Finding the thickness of a film with (10-10) faces at which AlSb (wurtzite) reaches a set band gap

Using HSE06@PBE in GPAW, I search for the thickness of a film with (10-10) faces that gives AlSb (wurtzite) a band gap of 1.64 eV, with a tolerance of 0.02 eV. The geometries come from a prior relaxation carried out with PBEsol. Runs are possible at 3.8, 7.5, 11.3 and 15.1 Å, and at no settings outside this list.

My first run is at 15.1 Å and gives 1.50 eV. Run one was made at the extreme setting and fell short of the target. With the remaining settings all on one side, 7.5 Å came next. Its result was 1.64 eV. That is within the tolerance, so the search stops here.